Among 11 crystals that contain indium, the search looks for a mean nearest-neighbour distance of 2.4942 Å, within 0.0080 Å. Each candidate is calculated in turn with PBE+D3 in GPAW 26.7.0. The table gives the known mean atomic mass for every candidate.

```
candidate	mean atomic mass (u)
InSe (R3m)	96.9
InP (wurtzite)	72.9
AlGa2InAs4 (Pm)	72.6
AlInS3 (R32)	47.6
InSe (P-6m2)	96.9
GaInSbAs (P3m1)	95.3
In4SbAs2P (Pm)	95.2
GaInSbP (R3m)	84.3
GaInSeS (P-6m2)	73.9
AlGa2In2As3P2 (Cm)	68.3
AlInSe3 (R32)	75.7
```

Earlier results for crystals that contain indium show that those with a higher mean atomic mass mostly have a larger mean nearest-neighbour distance. This guides the choice here.

The first candidate is InSe (P-6m2). Its mean nearest-neighbour distance comes out at 2.6620 Å.

Above the target. A lower mean atomic mass is tried with AlGa2In2As3P2 (68.3 u), which gives 2.4547 Å.

Joining the last two results by a straight line points to a mean atomic mass of about 73.7 u. Among the rest, GaInSeS, at 73.9 u, is closest. Its result is 2.5173 Å.

A straight line through the last two results puts the target at a mean atomic mass of about 71.8 u. Of those left, AlGa2InAs4 comes nearest (72.6 u) and gives 2.4941 Å.

This is the crystal that was sought, and the search ends.